Screening crystals of space group Fm-3m that contain tin by density

10 crystals of space group Fm-3m that contain tin are candidates. Target density: 7.278 g/cm³, within 0.100 g/cm³. Each is calculated in turn with SevenNet-0 in SevenNet 0.13.0.

Mean atomic mass, already known, for each candidate:

\begin{tabular}{lr}
\hline
candidate & mean atomic mass (u) \\
\hline
Fe3Sn & 71.6 \\
Zn6SnPbO2 & 75.0 \\
Ba2TaSnO6 & 67.0 \\
HfTiSn2O6 & 56.0 \\
Ba2ZrSnO6 & 58.1 \\
Zr3Sn & 98.1 \\
Ca6SnPbO2 & 59.8 \\
Ca2HfSnO6 & 47.3 \\
Sr2ZrSnO6 & 48.1 \\
TiSnF6 & 35.1 \\
\hline
\end{tabular}

Among crystals of space group Fm-3m that contain tin, a higher mean atomic mass has mostly gone with a higher density in earlier results. The choice follows this.

Run 1 is Zn6SnPbO2, with density at 7.461 g/cm³. The result is too high, so Fe3Sn follows, its mean atomic mass lower at 71.6 u. Result 8.650 g/cm³. The result for Fe3Sn goes the wrong way. Mean atomic mass does not decide everything. Search goes on. To bring the result down, HfTiSn2O6 was tried, having a lower mean atomic mass of 56.0 u. It gives 7.029 g/cm³. Linear estimate from the last two results: mean atomic mass about 58.4 u. Closest remaining is Ba2ZrSnO6, at 58.1 u, giving 6.423 g/cm³. Ba2ZrSnO6 moved away from the target, against the rule of thumb, so mean atomic mass is not all that counts. The search continues. Since the result is too low, the next candidate should have a higher mean atomic mass. We take Ba2TaSnO6 (67.0 u) and get 7.226 g/cm³. That meets the target. The search ends with this crystal after five runs.